**A target formation energy among crystals of space group P-43m**

We search among 15 crystals of space group P-43m for one with a formation energy of -0.822 eV/atom within 0.050 eV/atom, computing one candidate at a time with HSE06 in VASP 6.6.1.

The following table gives the mean nearest-neighbour distance of the candidates, as obtained in earlier calculations.

```
candidate    mean nearest-neighbour distance (Å)
Mg3ZnSe4                                  2.5197
Ca4H3F5                                   2.3638
Hg3PbTe4                                  2.9003
Ga4Sb3P                                   2.5143
HgPb3Se4                                  2.8084
Ti4Pd3PtGe4                               2.5556
Zn3CuS4                                   2.3120
Ga3InP4                                   2.3972
GaB3N4                                    1.6442
Zn3PbTe4                                  2.7544
Ga3BN4                                    1.7481
Mg3ZnS4                                   2.3988
Ga3InAs4                                  2.4919
Cd3PbTe4                                  2.8966
Ga3InSb4                                  2.6885
```

Among crystals of space group P-43m, a larger mean nearest-neighbour distance mostly goes with a higher formation energy, according to earlier results. We use this to pick the next candidate. The search opens with Ga3InAs4. Its formation energy is -0.429 eV/atom. Since the result is too high, we go to a smaller mean nearest-neighbour distance: Zn3CuS4, at 2.3120 Å, gives -0.662 eV/atom. The result lies above the target. We move to a smaller mean nearest-neighbour distance and choose Ga3BN4 (1.7481 Å), which yields -0.565 eV/atom. Against the rule of thumb, Ga3BN4 takes us further from the target, so the mean nearest-neighbour distance alone does not decide. The search goes on. To lower the result, we pick GaB3N4, whose mean nearest-neighbour distance is smaller at 1.6442 Å. The calculation gives -0.799 eV/atom. This crystal is the one the search looks for, and the search ends after four runs.